### Finding a crystal with a given density of states near the Fermi level among crystals of three elements

Among 11 crystals of three elements, we look for one with a density of states near the Fermi level of 0.67 states/eV per atom ± 0.03 states/eV per atom. Candidates are calculated one by one with optB88-vdW in VASP. The crystal structures had been relaxed with rev-vdW-DF2 before these calculations.

The table lists the known mean atomic mass of every candidate.

```
candidate        mean atomic mass (u)
HfTiTe4 (P-3m1)                 122.8
GaCCl (P-3m1)                    39.1
TaWTe4 (P-6m2)                  145.9
ReMoTe4 (P-6m2)                 132.1
NbPI (P-6m2)                     83.6
TiMoTe4 (P-3m1)                 109.0
WBiBr (P-6m2)                   157.6
ZrTiTe4 (P-3m1)                 108.2
Ge2SeS3 (P3m1)                   53.4
TiSnTe4 (P-3m1)                 112.8
NbWTe4 (P-6m2)                  131.2
```

Earlier results for crystals of three elements show that those with a higher mean atomic mass mostly have a higher density of states near the Fermi level. This guides the choice.

The search starts with WBiBr, which yields 0.85 states/eV per atom. To bring the value down, the next choice has a lower mean atomic mass: ReMoTe4, with 132.1 u, giving 0.67 states/eV per atom. This crystal is the match, and the search concludes.